Finding the strain along [110] under uniaxial stress that gives Mg2Pb (antifluorite) the wanted transverse strain

At what strain along [110] under uniaxial stress does Mg2Pb (antifluorite) reach a transverse strain of 0.213 %, within 0.040 %? To find out, I run calculations with r2SCAN+D3(BJ) in VASP. Runs are possible only at the following settings: -2, -1, +1 and +2 %.

First run: at -2 %, the value is 0.416 %. The value so far is too high. Since a crystal that is stretched in one direction usually shrinks across it, the next run moves to -1 %, which gives 0.203 %. That is close enough to the target of 0.213 %, and the search stops after two runs.